### Sr2HfSnO6 (Fm-3m): finding the pressure that gives a chosen band gap

Which pressure brings the band gap of Sr2HfSnO6 (Fm-3m) to 3.976 eV, within 0.020 eV? Calculations with optB88-vdW, carried out in VASP 6.6.1, settle this. Before these calculations, the structures were relaxed with PBE. Runs are possible at 0, 2, 4 and 6 GPa and at no other setting.

The first run, at 0 GPa, gives 3.826 eV.

The opening run sat at one end of the range of settings. Its value is too low. This leaves only the settings on one side. The search continues with 2 GPa, which yields 3.966 eV.

This value is close enough to the target of 3.976 eV. No further run is needed.